Using PBEsol in VASP 6.6.1, the band gap of 13 crystals of space group C2/m is calculated one candidate at a time until one lies within 0.10 eV of 1.93 eV. For each candidate, the formation energy from earlier calculations is given in the table.

```
candidate   formation energy (eV/atom)
Cu2PtRh                         -0.046
Ga4SiO8                         -2.137
Sr2HfRuO6                       -2.713
InCu7O4                         -0.422
ZrTaCo4Si4                      -0.734
In2CoAg3O6                      -0.990
CdCuS2                          -0.282
ScAlBi2O6                       -2.195
Na2AlGaO4                       -2.266
Fe3CoNi8                        -0.070
V2Zn2O7                         -2.076
In2Cu                            0.098
Na2LiRh3O6                      -1.234
```

Earlier results for crystals of space group C2/m show that those with a higher formation energy mostly have a smaller band gap. This trend guides the choice of candidates. A first calculation for CdCuS2 gives 0.00 eV. This is too low, so a crystal with a lower formation energy is next: V2Zn2O7, with a formation energy of -2.076 eV/atom. It gives 1.89 eV. This crystal satisfies the tolerance and is the one looked for, and the search concludes after two runs.